The task is to find the biaxial strain in the (0001) plane at which AlBN2 (R3m) has a strain normal to the plane of -0.8 %, within 0.1 %, using SevenNet-l3i5 calculations in SevenNet. Not every setting is open to calculation. Runs can be carried out at -2, -1, +1 and +2 % only.

The search opens at +1 %, with a result of -0.4 %. The result so far is too high, and physics points the way: a crystal that is stretched in a plane usually gets thinner across it. Moving accordingly to +2 % gives -0.7 %. With that, the target of -0.8 % is met within the tolerance after two runs.